The question is which biaxial strain in the (001) plane brings the in-plane stress of Cu3Sn (Pmmn) to −2.10 GPa, within 0.20 GPa. Calculations with MACE-MPA-0 in MACE 0.3.16 answer it. The available settings are -1.6, -0.8, +0.8 and +1.6 %. No others can be run.

First setting: −0.8 %. Result: −1.10 GPa. So far the result is too high. Since more stretching needs more tensile stress, the next setting is −1.6 %. It gave −2.23 GPa. This is within the tolerance. The search ends.